## GeO2 (rutile): matching a target band gap by varying the biaxial strain in the (001) plane

We searched for the biaxial strain in the (001) plane that gave GeO2 (rutile) a band gap of 1.051 eV, within 0.010 eV. The calculations used PBEsol in FLEUR. Before these calculations, the structures were relaxed with PBE. The answer had to come from runs at -2, -1, 0, +1 and +2 %. Those were the only settings allowed.

The search began at 0 %, which gave 1.157 eV. That was too high. One run did not show which way to go, so we tried +1 %. It gave 1.094 eV.

The linear estimate from the last two runs was about +1.7 %. The nearest setting we could use was +2 %. There the value was 1.049 eV. This lay within the tolerance of the target, so we stopped.

For reference, every run is listed below in the order it was made.

```
strain (%)  band gap (eV)
0                   1.157
1                   1.094
2                   1.049
```